The aim is to find the pressure at which the volume per atom of Mg2Si (antifluorite) reaches 19.735 Å³, within 0.070 Å³. This is determined with AM05 calculations in Quantum ESPRESSO. Runs are available at 0, 1.5, 3 and 4.5 GPa and at no intermediate or further settings.

The first calculation is done at 1.5 GPa and gives 20.593 Å³. It is known that pressure lowers the volume per atom. With the current value too high, this points to 4.5 GPa as the next setting. The run gave 19.694 Å³.

This meets the target within the tolerance. The search stops here, with two runs made in total. Interpolated between the calculated points, the setting for exactly 19.735 Å³ is about 4.36 GPa.